Finding a match for a specified band gap among crystals that contain oxygen

The goal was to identify which of 8 crystals that contain oxygen has a band gap of 4.88 eV to within 0.10 eV. For this purpose, the band gap was calculated with RPBE in the unnamed plane-wave code, one candidate after another.

The known values of the mean atomic mass for the candidates are collected in the following table.

```
candidate         structure  mean atomic mass (u)
Na2O           antifluorite                 20.66
SiO2                 rutile                 20.03
PbTiO3     cubic perovskite                 60.61
ZnAl2O4              spinel                 26.19
MgO2H2                P-3m1                 11.66
MgO               rock salt                 20.15
Ga2O3                  R-3c                 37.49
BeO                wurtzite                 12.51
```

Earlier results for crystals that contain oxygen link a higher mean atomic mass to a smaller band gap in most cases, and this tendency served as a guide in choosing among them.

The first candidate, MgO, gives a band gap of 4.29 eV. As the value lies below the target, the search continued with BeO, which has a lower mean atomic mass of 12.51 u and gives 7.70 eV. A straight line through the last two results puts the target at a mean atomic mass of about 18.83 u. Of the candidates left, SiO2 comes nearest, with 20.03 u. It gives 4.83 eV. The crystal thus meets the target of 4.88 eV within the tolerance and is the one the search was aimed at.